The band gap of AuBiCl4 (Cmmm) should come to 0.88 eV, give or take 0.01 eV. We vary the pressure and compute the band gap with revPBE+D3(BJ) in CP2K. The search is limited to 0, 1.5, 3 and 6 GPa. Runs at other settings are not possible.

First run: 3 GPa, giving 1.01 eV.

That is too high. We need a second point to see the trend and choose 6 GPa. The result is 1.02 eV.

Going this way does not help. At 1.5 GPa, on the other side, the result is 0.95 eV.

The change was in the right direction but too small. A run further on, at 0 GPa, gives 0.88 eV.

The value is close enough. The search ends after four runs.

All runs described above are listed here in order.

| pressure (GPa) | band gap (eV) |
|---|---|
| 3 | 1.01 |
| 6 | 1.02 |
| 1.5 | 0.95 |
| 0 | 0.88 |